Screening films that contain aluminium by minimum direct gap

Of 12 films that contain aluminium, we looked for one with a minimum direct gap of 1.419 eV to within 0.080 eV, calculating the minimum direct gap with LDA in CP2K for one candidate at a time. From earlier calculations, the candidates had the following values of mean nearest-neighbour distance:

| candidate | crystal structure | film | mean nearest-neighbour distance (Å) |
|---|---|---|---|
| Al2InSbAs2(100) | Imm2 | 8.4 Å | 2.4867 |
| Al3AsP2(100) | Pmn2_1 | 3.9 Å | 2.2946 |
| AlP(10-10) | wurtzite | 16.7 Å | 2.3211 |
| AlGaCu2O4(10-10) | P-3m1 | 7.6 Å | 1.8486 |
| Al2Ge2O7(001) | C2/c | 9.1 Å | 1.7220 |
| Al5InO9(0001) | – | 13 Å, In at the surface | 1.8353 |
| VAlO4(100) | I-4m2 | 3.7 Å | 1.7364 |
| AlGaSbAs(11-20) | R3m | 4.1 Å | 2.4373 |
| Al5Ga3In2N10(11-20) | – | 8 Å, In at the surface | 1.8736 |
| Al2GaN3(010) | – | 14 Å, Al at the surface | 1.8598 |
| AlBBiAs(11-20) | R3m | 7.9 Å | 2.1947 |
| Al5Ga3B2N10(11-20) | – | 8 Å, B at the surface | 1.7251 |

For films that contain aluminium, a larger mean nearest-neighbour distance had mostly come with a smaller minimum direct gap in earlier results, so the search followed that trend. The first candidate was Al5InO9(0001), with a minimum direct gap of 2.225 eV. The value exceeded the target, so we moved to a larger mean nearest-neighbour distance and took AlBBiAs(11-20) (2.1947 Å), which gave 0.844 eV. Since the result was too low, we chose Al2GaN3(010), with a smaller mean nearest-neighbour distance of 1.8598 Å. It gave 2.657 eV. Since the result was too high, we chose Al5Ga3In2N10(11-20), with a larger mean nearest-neighbour distance of 1.8736 Å. It gave 1.457 eV. Al5Ga3In2N10(11-20) met the target with 1.457 eV, after four runs.